Selecting crystals that contain hafnium by formation energy

The search looks among 14 crystals that contain hafnium for one with a formation energy of -2.955 eV/atom ± 0.100 eV/atom. Candidates are calculated one by one with PBE in Quantum ESPRESSO.

Known values of mean atomic mass for all candidates:

\begin{tabular}{lrr}
\hline
candidate & structure & mean atomic mass (u) \\
\hline
Zr3Hf2MoN6 & Cm & 67.55 \\
Hf3NbO8 & I-42m & 63.03 \\
HfTiV2O8 & P2 & 38.02 \\
ZrHfNb2N4 & Pmm2 & 63.94 \\
Sr2HfTiO6 & I4/m & 49.76 \\
Ba2ZrHfSO5 & Imma & 65.64 \\
HfSiGe2 & P-4m2 & 87.96 \\
HfTi2VO8 & Cm & 37.76 \\
Hf2S & P6\_3/mmc & 129.68 \\
ZrHfTiGeO8 & Pmmm & 43.18 \\
MgHfIn6O12 & C2 & 54.19 \\
HfCoSi & half-Heusler & 88.50 \\
HfSiGe3SnAs8 & Pm & 81.61 \\
HfWMoC2 & R3m & 96.46 \\
\hline
\end{tabular}

The search draws on a trend seen earlier for crystals that contain hafnium: a higher mean atomic mass mostly comes with a higher formation energy.

The first candidate is MgHfIn6O12, with a formation energy of -1.802 eV/atom. To bring the value down, HfTi2VO8 is chosen for its lower mean atomic mass of 37.76 u. It yields -2.933 eV/atom. The calculation for HfTi2VO8 gives -2.933 eV/atom, which meets the target. In total, two runs were needed.